Among 13 crystals that contain nitrogen, we want one whose refractive index is 2.871, within 0.030. The refractive index is calculated for each candidate in turn, with PBE in Quantum ESPRESSO. All structures used here come from an earlier relaxation with PBEsol. Earlier calculations give the following band gap for each candidate.

```json
[
  {"candidate": "GaAlN2", "structure": "Pmn2_1", "band gap (eV)": 2.95},
  {"candidate": "AlN", "structure": "rock salt", "band gap (eV)": 4.66},
  {"candidate": "HfNF", "structure": "half-Heusler", "band gap (eV)": 4.02},
  {"candidate": "BN", "structure": "wurtzite", "band gap (eV)": 5.25},
  {"candidate": "AlBN2", "structure": "P-4m2", "band gap (eV)": 3.08},
  {"candidate": "ZrNF", "structure": "half-Heusler", "band gap (eV)": 3.25},
  {"candidate": "Al6P5N", "structure": "P31m", "band gap (eV)": 1.51},
  {"candidate": "NaNO2", "structure": "Imm2", "band gap (eV)": 2.44},
  {"candidate": "GaN", "structure": "rock salt", "band gap (eV)": 0.61},
  {"candidate": "Si2GeN4", "structure": "spinel", "band gap (eV)": 3.22},
  {"candidate": "Si3N4", "structure": "Fd-3m", "band gap (eV)": 3.41},
  {"candidate": "TiNF", "structure": "half-Heusler", "band gap (eV)": 1.62},
  {"candidate": "GaN", "structure": "NiAs type", "band gap (eV)": 1.29}
]
```

Earlier results for crystals that contain nitrogen show that a larger band gap mostly goes with a lower refractive index. We use that to guide the choice. Our first run is on BN, which gives 2.131. We fell short, so the next pick has a smaller band gap. That is GaAlN2, with 2.95 eV, giving 2.253. Too low. Next is GaN (NiAs type), whose band gap is smaller at 1.29 eV, and it gives 2.952. The straight line through the two most recent results hits the target at about 1.48 eV in band gap. Nearest remaining is Al6P5N, at 1.51 eV, giving 2.872. That matches the target of 2.871, and the search ends with this crystal.